Finding a crystal with a chosen band gap among crystals of space group P-4m2

I want to find, among 8 crystals of space group P-4m2, one with a band gap of 1.80 eV, within 0.08 eV. I compute the candidates one after another with PBE+D3(BJ) in SIESTA 5.4.2.

Before starting, I collect the known mean nearest-neighbour distance of each candidate from earlier calculations in a table.

| candidate | mean nearest-neighbour distance (Å) |
|---|---|
| In2SbP | 2.6605 |
| Al2SbP | 2.4732 |
| Hg2TeSe | 2.7295 |
| Ga2SbP | 2.4780 |
| MgZnO2 | 1.9847 |
| MgZnSe2 | 2.5145 |
| Zn2SeS | 2.3632 |
| GaAlP2 | 2.3688 |

Among crystals of space group P-4m2, a larger mean nearest-neighbour distance has mostly gone with a smaller band gap in earlier results. I let this guide my choice. The first candidate is In2SbP, which gives 0.00 eV. The last value is too low. I continue with Zn2SeS, whose mean nearest-neighbour distance of 2.3632 Å is smaller, and get 1.82 eV. With this crystal the target is met, and I end the search after two runs.